I need the biaxial strain in the (010) plane at which Hf2SiSnO8 (P-1) has a mean nearest-neighbour distance of 1.8986 Å, with a tolerance of 0.0008 Å. To find it I ran PBEsol calculations in VASP at several settings. The settings open to me are -1, -0.5, 0, +0.5 and +1 %. Nothing in between can be run.

The first run, at 0 %, gives 1.9069 Å. The value so far is too high. Since stretching a crystal usually moves its atoms apart, I moved to −0.5 %, which gave 1.9028 Å.

A linear estimate from the last two points puts the target near −1.01 %. I ran the closest setting, −1 %, and got 1.8988 Å. That meets the target within tolerance. I ended the search after three runs.